Crystals of space group P4/mmm: matching a target longitudinal speed of sound

Which of 12 crystals of space group P4/mmm has a longitudinal speed of sound of 3.71 km/s, within 0.20 km/s? Each candidate is calculated in turn. The calculations use PBEsol in VASP. Earlier calculations supply the volume per atom. The table gives it for every candidate.

```
candidate	volume per atom (Å³)
Sr2SeS	28.30
K2ICl	37.67
Ba2TeS	37.16
ReWO6	13.58
TiAl6W	15.09
SrCrO2	13.25
TiGa	15.08
LuGa2BiO6	11.10
AgRu3	14.16
CoRu2W	13.05
Zr2CN	12.28
LuTiN2	11.12
```

Earlier results for crystals of space group P4/mmm show a trend. Those with a larger volume per atom mostly have a lower longitudinal speed of sound. This guides the choice. The rule applies only to crystals of space group P4/mmm.

TiGa is calculated first. Its longitudinal speed of sound is 5.95 km/s. The result is too high. Next comes Sr2SeS, with a larger volume per atom of 28.30 Å³. Its value is 4.66 km/s. The result is above the target. So a crystal with a larger volume per atom comes next: Ba2TeS, at 37.16 Å³. It yields 3.67 km/s. This crystal is the one sought. The search ends.